This entry records a search for the pressure at which K6Si2O7 (P2_1/c) has a lattice parameter b of 8.814 Å, to within 0.020 Å. All runs use PBE in VASP. The accessible settings are limited to 0, 4, 8 and 16 GPa, and the answer is therefore confined to these values.

Starting at 0 GPa, the calculation yielded 8.980 Å. The present result is too high, and because pressure usually shortens the lattice parameters, the appropriate side of the range is clear. The next run, at 8 GPa, returned 8.676 Å. According to a linear estimate based on the last two runs, the target lies at about 4.4 GPa. The nearest possible setting is 4 GPa, and it gave 8.807 Å. The result agrees with the target of 8.814 Å within the tolerance, so no further runs are needed. The search took three runs.